The task is to find which of 11 crystals of space group I-4m2 has a band gap of 0.50 eV, within 0.10 eV. The band gap is calculated for one candidate at a time, with HSE03 in VASP 6.6.1. The calculations use crystal structures that had already been relaxed with another method, r2SCAN.

The mean atomic mass is already known for every candidate and is listed below:

```
candidate	mean atomic mass (u)
Al2Ga3As5	63.8
Zn5TeSe2S2	67.7
Cd5TeSe2S2	91.2
In2BBi2P	114.9
MgScSe2I	70.8
AlIn2As2N	70.1
LaNbGe2O8	42.1
AlIn2Bi2P	117.6
Ga3Sb2As	87.9
LaNbSiGeO8	38.4
Hg5TeSe2S2	135.3
```

Within crystals of space group I-4m2, those with a higher mean atomic mass have in earlier results mostly shown a smaller band gap, so the mean atomic mass serves as a guide when choosing among the candidates. Beginning with LaNbSiGeO8, we find a band gap of 3.51 eV. That is too high, so the next candidate should have a higher mean atomic mass: AlIn2Bi2P, with 117.6 u, which gives 0.00 eV. On a straight line through the last two points, the target corresponds to a mean atomic mass of about 106.3 u. We therefore take In2BBi2P, whose mean atomic mass of 114.9 u is the closest left, and obtain 0.00 eV. As this falls short, the next choice is Ga3Sb2As, whose mean atomic mass of 87.9 u is lower, and its result is 0.54 eV. The search is thus finished after four runs, since this crystal is the one we set out to find.